Target: a density of 5.92 g/cm³ for SrCa3Hg2Sn2 (P-4m2), within 0.01 g/cm³. I vary the strain along [001] under uniaxial stress and calculate with PBE, using VASP. Only -1.5, 0, +1.5 and +3 % can be computed, so I stay with those.

Starting point +3 %. Result: 5.81 g/cm³.

Current result: too low. Because stretching a crystal usually lowers its density, the next setting is +1.5 %. It gives 5.86 g/cm³.

Drawing a straight line through the last two results, I expect the target at about -0.3 %. At 0 %, the nearest setting, the result is 5.92 g/cm³.

This result is within the tolerance, so no further runs are needed.

The runs described above, in the order they were made:

| strain (%) | density (g/cm³) |
|---|---|
| 3 | 5.81 |
| 1.5 | 5.86 |
| 0 | 5.92 |